**Choosing the pressure that gives ZrTi2Pb3O9 (Cmmm) a target lattice parameter c**

For ZrTi2Pb3O9 (Cmmm), we look for the pressure at which the lattice parameter c comes to 3.983 Å, allowing a deviation of 0.002 Å. Each run uses r2SCAN in the unnamed plane-wave code. Calculations are available only at the following settings: 0, 2.5, 5 and 7.5 GPa.

A first calculation at 0 GPa returns 4.032 Å. The value so far is too high. Because pressure usually shortens the lattice parameters, the next setting should lie on the side this indicates, so we try 2.5 GPa. It gives 4.015 Å. The linear estimate from the last two runs is about 7.2 GPa. Taking the nearest setting, 7.5 GPa, we find 3.983 Å. Here the result meets the target within the tolerance, and the search is complete after three runs.